A target minimum direct gap among crystals of space group Fm-3m

The task is to find which of 10 crystals of space group Fm-3m has a minimum direct gap of 7.36 eV, within 0.20 eV. The minimum direct gap is calculated for one candidate at a time with r2SCAN in the unnamed plane-wave code.

The table below collects the formation energy of all candidates, as obtained in earlier calculations.

| candidate | formation energy (eV/atom) |
|---|---|
| Sr6HfO8 | −3.18 |
| MgSn2TeO6 | −1.43 |
| Sr6ZrO8 | −3.17 |
| Sr2HfGeO6 | −3.08 |
| Cs3AlF6 | −3.41 |
| SrGeF6 | −3.30 |
| ZrTiPb2O6 | −2.60 |
| YNbPb2O6 | −2.45 |
| Rb3Bi | −0.47 |
| Ba2ZrPbO6 | −2.77 |

Earlier results for crystals of space group Fm-3m show that those with a higher formation energy mostly have a smaller minimum direct gap. The search uses this to choose the next candidate. The first candidate is Sr2HfGeO6, with a minimum direct gap of 5.38 eV. Since the value is below the target, a crystal with a lower formation energy is chosen next. This is Cs3AlF6, at −3.41 eV/atom, and it gives 7.39 eV. The value meets the target 7.36 eV within the tolerance, so this crystal is the result of the search.